### Finding the biaxial strain in the (100) plane that gives Ge2Se3S (C2) the wanted band gap

For Ge2Se3S (C2), the band gap should come to 2.11 eV, within 0.01 eV, and the task is to find the biaxial strain in the (100) plane that does this. Calculations are made with r2SCAN in VASP. The structures used here come from earlier relaxations with PBE. For reference, the settings that can be run are -1, 0, +1 and +2 %. Values in between cannot be computed directly.

The run at -1 % comes out at 2.01 eV. The value from the first run, taken at an end of the range, was too low. The settings left to try all lie on the same side of it. Of these, 0 % is next, with a result of 2.04 eV. The straight line through the two latest points crosses the target at roughly +2.3 %. At +2 %, the nearest setting, the value is 2.11 eV. That meets the target: at +2 % the value is 2.11 eV, close enough to 2.11 eV. The search took three runs.